A target effective electron mass among crystals that contain zinc

Target: an effective electron mass of 0.382 mₑ, give or take 0.010 mₑ. Candidates: 14 crystals that contain zinc. Method: PBEsol+U in VASP 6.6.1, one crystal per run. The crystal structures were relaxed beforehand with PBEsol, a different method from the one used here.

Here is the band gap of each candidate, known from earlier calculations:

| candidate | structure | band gap (eV) |
|---|---|---|
| Mg3Zn2CdO6 | Cm | 1.66 |
| Zn2AlIn3O8 | R-3m | 1.72 |
| MgZnCd2Te2Se2 | P1 | 1.12 |
| Zn5Te4Se | I-4 | 1.40 |
| MgZnCd2Se4 | I-4 | 1.23 |
| Sc3Zn2AlO8 | R-3m | 3.44 |
| MgZnAl4Se8 | F-43m | 1.67 |
| Zn2Sn2AsP3 | C2 | 0.74 |
| MgZn2CdS4 | P3m1 | 1.76 |
| MgZn2CdSn2O8 | C2/m | 0.55 |
| Zn4Te2SeS | Amm2 | 0.85 |
| Zn2AlGa3O8 | R-3m | 3.00 |
| MnZnS2 | Cm | 2.23 |
| MgZnCd2Te4 | I-4 | 1.26 |

Among crystals that contain zinc, a larger band gap has mostly gone with a larger effective electron mass in earlier results, so the search uses that. The first crystal calculated is MgZnCd2Te2Se2. Result: 0.101 mₑ. The result is below the target, so we move to a larger band gap. Zn2AlGa3O8 has 3.00 eV and gives 0.268 mₑ. Below target. Next is Sc3Zn2AlO8, with a larger band gap of 3.44 eV. Result: 0.388 mₑ. So this is the crystal we were looking for.